Target: a mean nearest-neighbour distance of 2.6868 Å (tolerance 0.0020 Å) for NbAl3 (I4/mmm), adjusted through the pressure. Method: PBE, GPAW. Within this data set, the setting takes the values 0, 1.5, 3 and 6 GPa only.

The first run, at 0 GPa, gives 2.7238 Å. Because pressure usually brings the atoms closer together and the present value is too high, setting 1.5 GPa was taken next. It gave 2.7138 Å.

From a straight line through the previous two runs, the target is expected at about 5.5 GPa. The next run was therefore made at 6 GPa and gives 2.6862 Å. This value lies within the tolerance of the target, and the search stops here.